Target: a strain normal to the plane of -1.03 % for YZnPO (R-3m), give or take 0.10 %. The setting to find is the biaxial strain in the (10-10) plane. Calculations are done with PBEsol in VASP. The available settings are -1.6, -0.8, +0.8 and +1.6 %. There are no runs at any other setting.

The first run is at +0.8 % and gives -0.54 %. The value so far is too high. Since a crystal that is stretched in a plane usually gets thinner across it, the next setting to try is +1.6 %, on the side that this points to. It gives -1.06 %. Inside the tolerance. The search finishes after two runs.